Which of these 10 films that contain zirconium reaches a density of states near the Fermi level of 0.73 states/eV per atom, within 0.02 states/eV per atom? Candidates are calculated singly with PBEsol in Quantum ESPRESSO 7.5.

Start from mean nearest-neighbour distance, known for each candidate from earlier calculations.

| candidate | crystal structure | film | mean nearest-neighbour distance (Å) |
|---|---|---|---|
| Zr3Hf(11-20) | P-6m2 | 7.9 Å | 3.000 |
| ZrHfN2(100) | Pmmn | 6.3 Å | 2.127 |
| ZrMoP2(010) | Imm2 | 6.8 Å | 2.485 |
| ZrIr2MoSi2(100) | Pmn2_1 | 7.6 Å | 2.429 |
| ZrV2N3(10-10) | P-3m1 | 10.5 Å | 1.980 |
| Zr2CN(100) | P4/nmm | 6.5 Å | 2.164 |
| ZrTi4N5(001) | Immm | 22.7 Å | 2.078 |
| ZrNbCN(110) | P4/mmm | 9.0 Å | 2.155 |
| Zr2Rh(101) | I4/mcm | 8.4 Å | 2.655 |
| Zr2Si(101) | I4/mcm | 10.3 Å | 2.713 |

Guide: in earlier results for films that contain zirconium, the density of states near the Fermi level is mostly higher where the mean nearest-neighbour distance is larger.

Candidate 1 is ZrTi4N5(001), which gives 0.44 states/eV per atom. To bring the value up, we choose a larger mean nearest-neighbour distance. ZrIr2MoSi2(100) has 2.429 Å and gives 0.73 states/eV per atom. The search ends at ZrIr2MoSi2(100), which gives 0.73 states/eV per atom, after two runs.